We determine, with PET-MAD-S 1.6+D3(BJ) in UPET, the share of In replaced by Y at which AlGa3In4N8 (Pm) attains a mean nearest-neighbour distance of 2.0056 Å to within 0.0003 Å. Calculations are available only at 0, 25, 50, 75 and 100 %.

A first calculation at 25 % yields 1.9920 Å. Since the result is too low and a single run fixes no direction, 0 % is tried next and gives 1.9869 Å. A straight line through the last two runs reaches the target at about 92 %. The nearest available setting, 100 %, gives 2.0056 Å. This satisfies the tolerance, and the search is complete after three runs.